This search looks for the pressure that brings the density of Sn6O (P-31m) to 7.448 g/cm³, to within 0.040 g/cm³, using PBEsol calculations in SIESTA 5.4.2. Only the settings 0, 2, 4 and 8 GPa are supported for runs.

The first run, at 0 GPa, gives 7.178 g/cm³.

The current value is too low. Since pressure raises the density, the next run uses 2 GPa, which gives 7.420 g/cm³.

With this result inside the tolerance, the workflow finishes after two runs.